We want the strain along [100] under uniaxial stress that brings the density of states near the Fermi level of TiTa (Cmmm) to 1.79 states/eV per atom, with a tolerance of 0.01 states/eV per atom. To find it, we run calculations with PBEsol in Quantum ESPRESSO at several settings. All crystal structures were first relaxed with PBE, and the calculations were then done on those structures. Keep in mind that results can be obtained for -2.4, -1.2, 0, +1.2 and +2.4 % only, so those are the settings we can check.

As a starting point we take 0 %, which gives 1.82 states/eV per atom. The value is above the target, but a single run does not show the direction. A second run at +2.4 % gives 1.86 states/eV per atom. The last step went the wrong way, so we try -1.2 %, on the other side. This gives 1.79 states/eV per atom. This meets the target of 1.79 states/eV per atom within the tolerance, which took three runs in all.